Sought: the biaxial strain in the (0001) plane that gives FeRuBi2O6 (R3) a density of 8.75 g/cm³, within 0.01 g/cm³. All runs were made with PBE in VASP. No settings other than -1.6, -0.8, 0, +0.8 and +1.6 % were considered in the calculations.

The search is started at 0 %, where 8.68 g/cm³ is obtained.

The next run used -0.8 %, which gave 8.72 g/cm³. This setting was chosen on the side indicated by physics, since stretching a crystal usually lowers its density and the preceding value was too low.

The last two runs, joined by a straight line, place the target at about -1.40 %. At -1.6 %, the nearest setting available, 8.75 g/cm³ is obtained.

This value lies within the tolerance, so the search was concluded after three runs.